Problem: at which biaxial strain in the (0001) plane does the band gap of ZrHf2Se5S (P3m1) reach 0.30 eV, within 0.01 eV? We answer this with PBE+D3(BJ) calculations in GPAW. Calculations are available only at the following settings: 0, +0.5, +1 and +1.5 %.

A first calculation at 0 % returns 0.23 eV. Since the opening run sat at an end of the available settings and fell short of the target, the search can move in one direction only. The next candidate is +0.5 %, which yields 0.30 eV. We have reached the target of 0.30 eV within the tolerance, so we stop.